Finding the strain along [001] under uniaxial stress that gives TiPd3 (Cu3Au type) a target electron mean free path at 300 K

The target is an electron mean free path at 300 K of 43.17 nm (within 0.07 nm) for TiPd3 (Cu3Au type). Calculations with PBEsol in the unnamed plane-wave code locate the required strain along [001] under uniaxial stress. The accessible settings are limited to -1.6, -0.8, 0, +0.8 and +1.6 %.

We start at -0.8 % and obtain 43.99 nm. Above target after one run, the search continues at +0.8 %, with a result of 43.15 nm. The search ends at +0.8 % with 43.15 nm, after two runs. The interpolated setting for exactly 43.17 nm is about +0.762 %.